Control of the isotopically pure lattice thermal conductivity at 300 K of ScNiSb (half-Heusler) through the pressure

The question here is at which pressure the isotopically pure lattice thermal conductivity at 300 K of ScNiSb (half-Heusler) reaches 15.32 W/(m K), within 0.50 W/(m K). I answered it with PBEsol calculations in VASP. I could run the calculations only at the following settings: 0, 2.5, 5, 7.5 and 10 GPa.

At 2.5 GPa, the first calculation yielded 18.25 W/(m K).

The result lay above the target, and with only one run the direction was unclear. A run at 0 GPa gave 15.67 W/(m K).

With this value inside the tolerance, I ended the search, having made two runs.